# Finding the shear strain between [1-100] and [11-20] that gives Al5InAs6 (P3m1) a chosen minimum direct gap

Our target is a minimum direct gap of 1.55 eV for Al5InAs6 (P3m1), within 0.01 eV. We vary the shear strain between [1-100] and [11-20] and calculate each setting with MS2 in GPAW 26.7.0. Before these calculations, we relax the crystal structures with PBEsol. We treat the settings as a discrete list: 0, +1.2, +2.4 and +3.6 %. A run at any value outside this list is not possible.

Our first setting is +2.4 %. It gives 1.50 eV.

The value lies below the target. A single run gives no direction, so we add a second run at +3.6 %, which gives 1.44 eV.

The last two runs, joined by a straight line, put the target at about +1.4 %. We take +1.2 % as the nearest setting and find 1.55 eV.

This is within the tolerance, so the search stops here.